The aim was to find the number of layers that brings the electron affinity of As2Se3 (C2/m) to 4.327 eV, within 0.006 eV. I calculated it with HSE03 in the unnamed plane-wave code. For the structures I relied on a prior relaxation with PBE+D3(BJ). Only the settings 1, 2, 3 and 4 layers are open to calculation here.

My first run was at 4 layers, and the result is 4.440 eV. The first run was at an extreme setting and gave a value that was too high. Only settings on one side of it remain, so I continued with 3 layers, which gives 4.415 eV.

The last step went the right way but not far enough, so I ran 1 layer, further on. It gives 4.330 eV. That result lies close enough to the target of 4.327 eV, and the search stops after three runs.